## Finding a target defect formation energy among tellurium vacancies in crystals that contain selenium

The question here is which of 8 tellurium vacancies in crystals that contain selenium reaches a defect formation energy of 1.453 eV, within 0.040 eV. Candidates are calculated one after the other with PBE, using GPAW 26.7.0.

For each candidate, the maximum shift of a host atom is already known from previous calculations. These values are listed below.

```
candidate    crystal structure                                             defect  max. shift of a host atom (Å)
Ge7Te4SeS2                  Cm         Te vacancy (site 4 of 4), cell of 41 atoms                          1.004
Hf3Te3Se2S                   –  Te vacancy (site 2 of 3), sheet, cell of 26 atoms                          0.317
Pt2TeSe3                     –                Te vacancy, sheet, cell of 23 atoms                          0.268
GeBi2Te2Se2                  –  Te vacancy (6-fold site), sheet, cell of 27 atoms                          0.326
Cd8Te6SeS                 Pmm2         Te vacancy (site 3 of 3), cell of 31 atoms                          0.883
Ga2TeSe                      –  Te vacancy (site 3 of 3), sheet, cell of 35 atoms                          0.587
Zn2TeSe                   P3m1         Te vacancy (site 1 of 3), cell of 35 atoms                          0.662
Sb4Te5Se                     –  Te vacancy (site 2 of 3), sheet, cell of 19 atoms                          0.225
```

The choice of candidates is guided by earlier results for tellurium vacancies in crystals that contain selenium. In these, a larger maximum shift of a host atom has mostly come with a higher defect formation energy.

The Te vacancy in Ga2TeSe is calculated first, with a result of 2.118 eV. That is above the target. The next candidate therefore has a smaller maximum shift of a host atom: the Te vacancy in Sb4Te5Se, at 0.225 Å, which gives 1.203 eV. A linear estimate from the last two results places the target near a maximum shift of a host atom of 0.324 Å. The closest remaining candidate is the Te vacancy in GeBi2Te2Se2, at 0.326 Å. It gives 1.399 eV. The closest result in this search was 1.399 eV, for the Te vacancy in GeBi2Te2Se2. According to the results and the rule used to choose candidates, the wanted crystal would need a maximum shift of a host atom between 0.326 Å and 0.587 Å. Among the candidates not yet tried, none lies in that range, so the search closes without a match.